**Screening crystals of space group Cm for a wanted density**

Out of 16 crystals of space group Cm, we want the one with a density of 4.5 g/cm³ within 0.2 g/cm³. The density comes from PBEsol calculations in VASP 6.6.1, done candidate by candidate. We have the mean atomic mass for all candidates in hand. Here it is.

```
candidate     mean atomic mass (u)
Zr2Hf2NbN5                   70.24
Hg3PbTe4                    164.92
Sn5Te2Se2S                  103.88
ZrHfW2N4O4                   63.12
KNO2                         21.28
TiCu4GeSe3S3                 58.98
Ni3AgSn2Sb                   91.88
Al5InN6                      27.81
ZnIn2SeS3                    67.17
SiGe2Sn3N8                   45.82
Si6GeC5                      25.10
Si5Ge3                       44.79
Zr3GeO8                      39.52
Cs6ZnSnS6                    83.85
Sc2GaN3                      33.61
Ta3Nb2P5                     88.35
```

Among crystals of space group Cm, a higher mean atomic mass mostly goes with a higher density, according to earlier results. This tells us where to look first.

First up is KNO2, with a result of 1.9 g/cm³. Below target, so we go to TiCu4GeSe3S3, whose mean atomic mass is higher at 58.98 u. Result: 5.1 g/cm³. Fitting a straight line to the last two results gives an estimated mean atomic mass of 51.91 u. SiGe2Sn3N8, at 45.82 u, is the best match left. It yields 6.7 g/cm³. The result for SiGe2Sn3N8 moved away from the target, against the rule of thumb, so the mean atomic mass is not all that counts. We carry on with the search. To bring the value down we choose a lower mean atomic mass: Si6GeC5 has 25.10 u and gives 3.6 g/cm³. From the two latest results, a straight line gives a mean atomic mass of roughly 31.12 u. Among those left, Sc2GaN3 is nearest with 33.61 u, and its result is 4.4 g/cm³. That meets the target of 4.5 g/cm³ within the tolerance, and the search stops here.